The aim is to find, among 10 crystals that contain sodium, one with a volume per atom of 40.8 Å³ (tolerance 1.0 Å³). Each candidate is calculated in turn with PBE in VASP. Known beforehand for each candidate is its mean atomic mass:

| candidate | structure | mean atomic mass (u) |
|---|---|---|
| NaCl | Amm2 | 29.2 |
| NaI2 | P6_3/mmc | 92.3 |
| NaB4 | P-3m1 | 13.2 |
| Na3TlCl4 | C2 | 51.9 |
| NaYHf2F6 | Fm-3m | 58.3 |
| NaCa2 | P6/mmm | 34.4 |
| NaSc | Fd-3m | 34.0 |
| Ba2Na | I4_1/amd | 99.2 |
| NaZr | zinc blende | 57.1 |
| Na3YbGeSe | R3m | 65.6 |

For crystals that contain sodium, previous results show a trend: higher mean atomic mass, mostly larger volume per atom. The choice of candidates follows it.

First candidate: Na3TlCl4, with a volume per atom of 26.8 Å³.

Too low. Moving to a higher mean atomic mass, I ran NaI2 (mean atomic mass 92.3 u) and got 40.4 Å³.

That is close enough to 40.8 Å³ to be within the tolerance, so this crystal is the one sought.